For Al2GaBP4 (Pm), we ask which biaxial strain in the (001) plane gives a volume per atom of 18.145 Å³, with a tolerance of 0.030 Å³, and answer it with MACE-MPA-0 runs in MACE 0.3.16. Runs can be performed at -2, -1, 0, +1 and +2 %, but not at any intermediate setting.

A first run at 0 % gives 18.471 Å³. The result so far is too high. Since stretching a crystal usually gives it more volume, we move to −1 %, which gives 18.312 Å³. Fitting a straight line to the last two runs gives about −2.1 %. Running at −2 %, the nearest setting, yields 18.144 Å³. With 18.144 Å³ at −2 %, the target of 18.145 Å³ is reached. In all, three runs were needed.